Which of the crystals that contain gallium had the wanted isotopically pure lattice thermal conductivity at 300 K

Among 11 crystals that contain gallium, one was sought with an isotopically pure lattice thermal conductivity at 300 K of 88 W/(m K), within 3 W/(m K). The PBEsol calculations, run in VASP, took one candidate at a time. Previous calculations supplied the starting point, namely the transverse speed of sound of each candidate, listed here.

```
candidate,structure,transverse speed of sound (km/s)
MgGa2GeN4,I-4,4.23
Al2GaIn2Sb5,R3m,2.19
YAl2GaN4,P-42m,3.61
Mg2GaIn3O8,R-3m,3.31
GaAlP2,P3m1,3.84
AlGa3P4,P-43m,3.71
AlGa2AsP2,I-4m2,3.44
Al2GaP3,I-4m2,4.04
Ga4SbAs3,P-43m,2.67
AlGa2BN4,P-42m,5.28
AlGa2In2As5,I-4m2,2.58
```

Earlier results for crystals that contain gallium showed that those with a higher transverse speed of sound mostly had a higher isotopically pure lattice thermal conductivity at 300 K, and this guided the choice.

First came YAl2GaN4, and its isotopically pure lattice thermal conductivity at 300 K turned out to be 36 W/(m K). The result fell short, so a crystal with a higher transverse speed of sound came next. AlGa2BN4, at 5.28 km/s, gave 90 W/(m K). The match was close enough to 88 W/(m K), and the search among the crystals ended with this one.